Screening crystals that contain silver by formation energy

The question now is which of 10 crystals that contain silver has a formation energy of -0.880 eV/atom, to within 0.030 eV/atom. I calculate the formation energy with PBE+U in VASP, one candidate at a time. Each candidate comes with a known mean atomic mass, given in this table.

```
candidate    structure  mean atomic mass (u)
Na2CrAgO3          P-1                  36.3
Zr2FeAgF11        C2/m                  37.0
VFeAgO4           Imma                  39.8
Mn2Ag2Si2O7       Ama2                  38.0
VAgO2         P4_12_12                  47.7
FeNiAg2O4         C2/c                  49.3
CrCuAgF6        P4_2nm                  37.5
KCrAgO3           Cmcm                  41.2
CoAgAs2O7         P2_1                  39.0
CrFe3Ag3O8        C2/m                  44.7
```

Earlier results tell me that, for crystals that contain silver, the formation energy mostly follows the mean atomic mass. This guides which candidate I try next.

To begin, I calculate VFeAgO4 and obtain a formation energy of -1.673 eV/atom. Since the value lies below the target, I choose a crystal with a higher mean atomic mass. This is CrFe3Ag3O8 (44.7 u), which gives -1.354 eV/atom. That is too low, so I turn to a crystal with a higher mean atomic mass: VAgO2, at 47.7 u. It gives -1.533 eV/atom. This goes against the rule of thumb: VAgO2 takes me further from the target. So the mean atomic mass is not the whole story, and I keep going. Since the value lies below the target, I choose a crystal with a higher mean atomic mass. This is FeNiAg2O4 (49.3 u), which gives -0.885 eV/atom. The result lies within the tolerance of the target, which makes this the crystal I wanted.